Which of 8 crystals that contain nitrogen reaches a band gap of 2.14 eV, within 0.07 eV? We answer this with LAK in VASP 6.6.1, calculating one candidate at a time. A prior relaxation with PBE provides the crystal structures for these calculations.

Below, we list the mean atomic mass that is already known for each candidate.

```
candidate,structure,mean atomic mass (u)
GaInN2,Pmc2_1,53.1
Sc3In2N5,I4/mmm,43.5
Ga3P2N,Cc,47.5
Mn6FePtN2,P4/mmm,60.9
AlGa6InN8,P-42m,42.0
Ta2NbN3,P-6,82.8
HfTi4N5,Immm,44.0
HfW2CN2,I4/mmm,97.7
```

This trend holds for crystals that contain nitrogen in earlier results: as the mean atomic mass gets higher, the band gap mostly gets smaller. It guides which candidate comes next. The first candidate is Sc3In2N5, with a band gap of 0.97 eV. That is too low, so the next candidate has a lower mean atomic mass: AlGa6InN8, at 42.0 u. It gives 2.17 eV. The result falls within the tolerance of the target, so this crystal is the one sought, found after two runs.